## Tuning the band gap of BaTi2PbO6 (P4/mmm) through the biaxial strain in the (110) plane

To find the biaxial strain in the (110) plane at which BaTi2PbO6 (P4/mmm) attains a band gap of 1.719 eV, within 0.008 eV, we performed a series of PBE calculations with GPAW 26.7.0. Since runs are possible only at -1, 0, +1 and +2 %, the answer is restricted to these values.

Starting at 0 %, we obtain 1.858 eV. This value is too high, and since a single run does not show in which direction to proceed, a second calculation was performed at −1 %, giving 1.876 eV. As the last step went in the wrong direction, we turned to the other side and calculated at +2 %, which gives 1.721 eV. The result is thus within the tolerance, and the search concluded after three runs in total.